We searched among 12 crystals of space group Pmm2 for one with a formation energy of −3.2077 eV/atom, within 0.1000 eV/atom, calculating the formation energy with r2SCAN in the unnamed code for one candidate at a time.

As a guide to the search, the table below lists the mean atomic mass of each candidate, which is already known.

| candidate | mean atomic mass (u) |
|---|---|
| ZrPbBi2O6 | 81.24 |
| Ba10Al10InBi | 89.41 |
| HfSnPb2O6 | 80.76 |
| TiTaNbRu3 | 104.16 |
| ZrHf2SnO8 | 57.91 |
| Ti2TaNi6Pt3 | 101.17 |
| NiCuAg4Sb2 | 99.65 |
| In3Ni2Cu2Sn | 88.46 |
| HfTi2Pb3O9 | 69.32 |
| ZrWSiGe | 93.94 |
| TaWC2 | 97.20 |
| CsRbPb2IBr2Cl3 | 102.58 |

For crystals of space group Pmm2, a higher mean atomic mass has mostly been found alongside a higher formation energy in earlier results, which informed the order in which candidates were examined. The initial calculation, for TaWC2, gives −0.2444 eV/atom. As the value lies above the target, the search continued with ZrHf2SnO8, which has a lower mean atomic mass of 57.91 u and gives −3.2263 eV/atom. The crystal thus meets the target of −3.2077 eV/atom within the tolerance and is the one the search was aimed at.